Goal of this workflow: among 15 crystals that contain tantalum, find one whose maximum zone-centre phonon frequency without LO shift is within 20 cm⁻¹ of 623 cm⁻¹. The candidates are calculated one at a time in UPET 0.3.1 at the PET-MAD-S 1.6 level.

Earlier calculations give the mean nearest-neighbour distance of all candidates, collected in the following table.

```
candidate  structure  mean nearest-neighbour distance (Å)
TaW3            Cmmm                               2.7433
TaNbC2            Cm                               2.2225
TiTa2NbC4        R3m                               2.2094
Sr2YTaF12       C222                               2.1143
TaNb3C4        Pm-3m                               2.2428
HfTa2SnS4      P-6m2                               2.5189
HfTaW2Mo2       Imm2                               2.7823
TaVS5             Pm                               2.3038
LiTa2SbN4      I-4m2                               2.2020
TiTaAl2       P4/mmm                               2.8209
TaAs2         I4/mmm                               2.7373
TaNbN2            Pc                               2.2063
Ta2MoSi6        C222                               2.5525
TaRuGe         P-6m2                               2.5925
TaNbMoSi6         P2                               2.5513
```

In earlier results for crystals that contain tantalum, the maximum zone-centre phonon frequency without LO shift was mostly lower where the mean nearest-neighbour distance was larger. We use that to pick the next candidate.

We start with TiTaAl2, which gives 312 cm⁻¹.

The result is below the target. Next is TaVS5, whose mean nearest-neighbour distance is smaller at 2.3038 Å, and it comes out at 410 cm⁻¹.

Since we fell short, the next choice is Sr2YTaF12, with a smaller mean nearest-neighbour distance of 2.1143 Å. Its result is 635 cm⁻¹.

This crystal meets the target within the tolerance. The search took three runs in total.